MoTe2 (single layer): setting the effective hole mass by changing the biaxial strain in its plane

The target is an effective hole mass of 0.718 mₑ for MoTe2 (single layer), with a tolerance of 0.004 mₑ. The biaxial strain in its plane is varied, and each setting is calculated with MS2 in VASP 6.6.1. Only the values -1, -0.5, 0, +0.5 and +1 % can be sampled in the calculations.

We start at +0.5 %. The result is 0.664 mₑ. Too low so far. To find the direction, a second run is made at -0.5 %, giving 0.702 mₑ. From a straight line through the last two points, the target lies at about -0.92 %. The run at -1 % gives 0.719 mₑ. The result is within the tolerance, so the search stops. In total we made three runs.

The table below lists all runs in the order in which they were made.

| strain (%) | hole mass (mₑ) |
|---|---|
| 0.5 | 0.664 |
| -0.5 | 0.702 |
| -1 | 0.719 |